The shear strain between [010] and [001] needed for a chosen band gap in Sc2InN3 (C2/m)

For Sc2InN3 (C2/m), which shear strain between [010] and [001] brings the band gap to 2.63 eV, within 0.01 eV? We calculate it with HSE06, using VASP. We used structures already relaxed with PBEsol and did not relax them again. The settings we can actually compute are 0, +1.8, +3.6 and +5.4 %, and no others.

We start at 0 % and get 2.65 eV. The first run used an end of the available range and gave a value above the target. Only settings on one side remain, so +3.6 % is run next. It gives 2.55 eV. With the target between 0 % and +3.6 %, we pick +1.8 % in the middle range and get 2.62 eV. That is inside the tolerance. No further runs are needed. Exactly 2.63 eV lies, by interpolation, at about +1.20 %.